Na2ScPCO7 (P2_1/m): finding the right strain along [100] under uniaxial stress for a target volume per atom

Goal for Na2ScPCO7 (P2_1/m): find the strain along [100] under uniaxial stress at which its volume per atom reaches 13.764 Å³, within 0.010 Å³. We calculate this with PBE in VASP 6.6.1. The available settings are limited to -2.25, -1.5, -0.75 and 0 %, and the answer must be sought among these.

The first run, at 0 %, gives 13.800 Å³.

The value so far is too high. Since stretching a crystal usually gives it more volume, the next run uses -1.5 %, which gives 13.659 Å³.

With the target between -1.5 % and 0 %, the next run is at -0.75 %. It gives 13.729 Å³.

This search ends without a match. The target, 13.764 Å³, lies between the results of the neighbouring settings -0.75 % and 0 %, and neither is close enough. -0.75 % comes nearest, giving 13.729 Å³. A linear estimate puts 13.764 Å³ at roughly -0.38 %.